Calculations with vdW-DF-cx in SIESTA 5.4.2, one candidate at a time, look for a minimum direct gap of 3.179 eV within 0.100 eV among 9 crystals of space group C2/m. Already known mean atomic mass per candidate:

```
candidate,mean atomic mass (u)
GeSnSb4Te8,121.4
ZrHfSe4,97.6
GaInO3,46.5
AgAsBr4,83.7
AgSbCl4,61.9
Ba2LaNbO6,60.2
Y2O3,45.2
Li5SbO5,21.5
Hg2Pb3S5,118.3
```

The search is guided by earlier results for crystals of space group C2/m: where the mean atomic mass is higher, the minimum direct gap is mostly smaller.

First candidate: Hg2Pb3S5, 0.758 eV.

Below the target, so a lower mean atomic mass is tried next. Ba2LaNbO6, at 60.2 u, gives 3.174 eV.

This crystal is the one looked for, and the search ends here.